Which of 12 crystals that contain gallium has a density of 8.4 g/cm³, within 0.2 g/cm³? We calculate the density with PBE in GPAW, one candidate at a time.

The following table shows the known mean atomic mass of each candidate.

| candidate | structure | mean atomic mass (u) |
|---|---|---|
| Cs4GaB3Se12 | P1 | 79 |
| Ga6BiSbAs4 | P-4m2 | 87 |
| Al2Ga3As5 | R3m | 64 |
| Ti2Ga | P6_3/mmc | 55 |
| Ga2AsP | P-4m2 | 61 |
| LaGaPd2Sb | Pma2 | 109 |
| Ga3InP4 | P-43m | 56 |
| Ga3AsP2 | P3m1 | 58 |
| Ga3Ru2 | P6_3/mmc | 82 |
| LaYGa4Rh6 | P6/mmm | 94 |
| Al2GaP3 | Cc | 36 |
| ScGaN2 | P3m1 | 36 |

Among crystals that contain gallium, earlier results suggest that the density is mostly higher when the mean atomic mass is higher. The search makes use of this trend.

A first calculation for Ga6BiSbAs4 gives 5.5 g/cm³. Since the result is below the target, we look for a higher mean atomic mass. LaGaPd2Sb, at 109 u, gives 8.3 g/cm³. This crystal is the one we were looking for, so the search ends after two runs.